**Finding the strain along [010] under uniaxial stress that gives Si13Ge (Cm) a target uniaxial stress**

At which strain along [010] under uniaxial stress does the uniaxial stress of Si13Ge (Cm) reach −1.308 GPa, within 0.300 GPa? We answer this with r2SCAN calculations in VASP. Only the settings -1.6, -0.8, +0.8 and +1.6 % can be used.

First run: +0.8 %, giving 1.364 GPa. The current result is too high. It is known that more stretching needs more tensile stress. This points to −1.6 %, which gives −2.871 GPa. A straight line through the last two runs reaches the target at about −0.71 %. The nearest available setting is −0.8 %. It gives −1.412 GPa. The result meets the target of −1.308 GPa within the tolerance. The search ends after three runs.